A target minimum direct gap among crystals of space group I-42d

Which of 9 crystals of space group I-42d has a minimum direct gap of 1.854 eV, within 0.080 eV? To find out, we run mBEEF calculations in VASP, one candidate per run. Earlier calculations have the volume per atom for all the candidates, listed below.

```
candidate  volume per atom (Å³)
CdSiAs2                  23.930
MgZnS2                   21.384
AlCuS2                   18.484
MgSiAs2                  23.280
ZnBeS2                   16.967
GaAlP2                   20.430
AgGaS2                   21.833
GaAlAs2                  22.923
CdZnS2                   22.603
```

Because earlier results for crystals of space group I-42d show a larger volume per atom mostly paired with a smaller minimum direct gap, the volume per atom guides which candidate to try. Starting with CdZnS2, we get a minimum direct gap of 2.281 eV. The result exceeds the target, and the search turns to a larger volume per atom. The choice is CdSiAs2, at 23.930 Å³, which yields 1.173 eV. Taking a straight line through the last two results, the target lands at a volume per atom near 23.114 Å³, so we try MgSiAs2, at 23.280 Å³, and get 1.822 eV. So this is the crystal we were looking for.